The task is to find the biaxial strain in the (0001) plane at which GeC (wurtzite) has a minimum direct gap of 4.41 eV, within 0.05 eV, using B3LYP in PySCF 2.15.1. These calculations use structures previously relaxed with PBEsol. The choice is limited to -1, 0, +1 and +2 %, since runs are possible only there.

Starting at +2 %, the value is 4.07 eV. Too low at the end of the range: the first run leaves only one side to search. Running +1 % next gives 4.40 eV. The search therefore ends, since the result is within the tolerance.